Using rev-vdW-DF2 as run in Quantum ESPRESSO 7.5, calculations are performed for Ge4TeSe2S (Pm) at several values of the strain along [100] under uniaxial stress until its minimum direct gap lies within 0.005 eV of 0.656 eV. Runs can be carried out only at -1.5, -0.75, 0, +0.75 and +1.5 %, so the answer has to be found among these settings.

Starting at 0 %, the calculation returns 0.671 eV. The value lies above the target. Since one run alone does not indicate the direction to take, a second calculation is done at +0.75 %, which gives 0.705 eV.

The change was in the wrong direction. Reversing it, a calculation at −1.5 % gives 0.616 eV. The last two runs define a straight line that crosses the target at about −0.49 %. Of the available settings, −0.75 % is closest, and it yields 0.644 eV. No available setting meets the target. The neighbouring settings −0.75 % and 0 % give results on either side of 0.656 eV, but both lie outside the tolerance. Of the two, −0.75 % comes closer, with 0.644 eV, and a linear interpolation between them places the target at about −0.42 %.